This protocol describes a search through 11 crystals that contain aluminium for a minimum direct gap of 5.037 eV, within 0.100 eV. The candidates are calculated one by one with GPAW at the HSE06@PBE level. The crystal structures had been relaxed with rev-vdW-DF2 before these calculations.

The table below lists the mean atomic mass of each candidate, which is already known.

| candidate | structure | mean atomic mass (u) |
|---|---|---|
| AlGaO3 | R3m | 29 |
| AlBN2 | C2/m | 16 |
| AlBN2 | Pmmn | 16 |
| YAlB2N4 | P3m1 | 24 |
| AlBN2 | Cmm2 | 16 |
| AlB3N4 | Pm | 14 |
| Al2SeS | R3m | 41 |
| InAlN2 | P3m1 | 42 |
| AlB5P2N4 | Cm | 17 |
| AlN | P6_3/mmc | 20 |
| AlB3P2N2 | Cm | 19 |

The choice is guided by earlier results for crystals that contain aluminium. In those, crystals with a higher mean atomic mass mostly show a smaller minimum direct gap.

The first calculation, for AlB3P2N2, gives 1.663 eV. Too low. The next candidate should have a lower mean atomic mass, so we take AlB3N4, whose mean atomic mass is 14 u. Result: 4.972 eV. This value matches the target of 5.037 eV, so the crystal is the one sought, and we stop here.